Pressure as a handle on the minimum direct gap of GeTe (R3m)

The goal is a minimum direct gap of 0.381 eV, within 0.010 eV, for GeTe (R3m). The setting to adjust is the pressure, and each run uses SCAN in GPAW. The settings that can be run are 0, 1, 2 and 3 GPa, and nothing in between.

The search begins at 0 GPa, which gives 0.489 eV. Since the starting setting was an extreme one and its result came out too high, the search can only move in one direction. Trying 2 GPa gives 0.304 eV. A straight line through the last two runs reaches the target at about 1.2 GPa. The nearest available setting is 1 GPa, which gives 0.384 eV. That is close enough to 0.381 eV to lie within the tolerance, so the search stops after three runs.